**Biaxial strain in the (0001) plane as a handle on the volume per atom of Ga3Sb2As (P3m1)**

We look for the biaxial strain in the (0001) plane at which Ga3Sb2As (P3m1) has a volume per atom of 26.04 Å³, within 0.06 Å³, using PBEsol in VASP 6.6.1. The set of possible settings is limited to -1.5, -0.75, 0, +0.75 and +1.5 %.

Starting at 0 %, we get 26.60 Å³.

Because stretching a crystal usually gives it more volume, a value that is too high calls for -1.5 % next. This run gives 26.00 Å³. This result is close enough to 26.04 Å³, so we stop here.